## NbWS4 (Cm): density against strain along [001] under uniaxial stress

Runs in VASP with PBE+D3(BJ) are used to find the strain along [001] under uniaxial stress at which the density of NbWS4 (Cm) comes to 6.24 g/cm³, to within 0.01 g/cm³. No setting other than 0, +0.8, +1.6 and +2.4 % can be run.

First run at 0 %: the result is 6.30 g/cm³.

So far the result is too high. It is known that stretching a crystal usually lowers its density. The search therefore moves to +1.6 %, which gives 6.24 g/cm³. The result is within the tolerance. The search is complete after two runs.